At which biaxial strain in the (0001) plane does the density of states near the Fermi level of TiMoTe4 (P-6m2) come to 0.406 states/eV per atom, within 0.004 states/eV per atom? We run rev-vdW-DF2 calculations in VASP to find out. At present the workflow accepts just the settings -3, -1.5, 0 and +1.5 %.

Our first run uses 0 % and returns 0.333 states/eV per atom. This is too low, and one run does not show which way to go, so we make a second run at -3 %. It gives 0.404 states/eV per atom. The run at -3 % gives 0.404 states/eV per atom and meets the target of 0.406 states/eV per atom. The search takes two runs.